To see where the Fermi velocity of WMoN2 (Pmm2) comes to 5.371 ×10⁵ m/s within 0.010 ×10⁵ m/s, I varied the strain along [100] under uniaxial stress and calculated each case with LDA in SIESTA 5.4.2. The atomic positions and cells were taken from a prior r2SCAN relaxation. Runs are possible only at -2, -1, 0, +1 and +2 %.

My first run, at 0 %, gave 5.267 ×10⁵ m/s.

The result fell short of the target. I needed a second point to find the direction, so I tried +1 %. That gave 5.195 ×10⁵ m/s.

Following a straight line through the last two results, I expected the target near −1.4 %. So I tried −1 %, the nearest setting, and got 5.338 ×10⁵ m/s.

I was heading the right way but hadn't reached the target, so I tried −2 % next. The result was 5.368 ×10⁵ m/s.

This is close enough to 5.371 ×10⁵ m/s, and the search ended with that run.